The aim was to find the strain along [010] under uniaxial stress at which the uniaxial stress of Ga3As2P (Cm) reached −2.2 GPa, within 0.2 GPa. This was answered with MACE-MPA-0 calculations in MACE. Only the settings -2, -1, +1 and +2 % were available for the runs.

The search began at +2 %, which gave 2.0 GPa.

So far the value had been too high. It is known that more stretching needs more tensile stress. On that basis −1 % was chosen next, and it gave −1.1 GPa.

The last two runs, joined by a straight line, met the target near −2.1 %. The next run used −2 %, as near as was available, and gave −2.1 GPa.

The value lay within the tolerance, which ended the search.